At what pressure does AuBiH4 (Cmmm) have a lattice parameter a of 6.5138 Å, within 0.0200 Å? This is determined by calculation, using rev-vdW-DF2 in VASP 6.6.1. Calculations can only be run at the following settings: 0, 1, 2, 3 and 4 GPa.

We began at 0 GPa, which gives 6.6486 Å. The value so far is too high. Since pressure usually shortens the lattice parameters, the next setting is 2 GPa, on the side this indicates. It gives 6.5660 Å.

Drawing a straight line through the two most recent results puts the target near 3.3 GPa. At 3 GPa, the closest available setting, the result is 6.5245 Å. That is close enough to the target, and the search stops at this point.

For reference, all runs are tabulated below in chronological order.

```
pressure (GPa)	a (Å)
0	6.6486
2	6.5660
3	6.5245
```